The mean nearest-neighbour distance of VSn3SeS7 (P3m1) was calculated with VASP at the rev-vdW-DF2 level for several values of the biaxial strain in the (0001) plane, until a value of 2.558 Å was reached within 0.002 Å. No runs are possible at settings other than -2, -1, 0, +1 and +2 %.

A value of 2.553 Å resulted from the initial run at 0 %.
The value obtained so far was too low. Since stretching a crystal usually moves its atoms apart, the search moved to +2 %, which gave 2.570 Å.
The target is reached at about +0.6 % according to a straight line through the last two results. At +1 %, the closest available setting, 2.561 Å was found.
The target of 2.558 Å falls between the results obtained with 0 % and +1 %, which are neighbouring settings, yet neither result lies within the tolerance. The nearer value, 2.561 Å, corresponds to +1 %. An estimate of approximately +0.6 % is obtained by linear interpolation.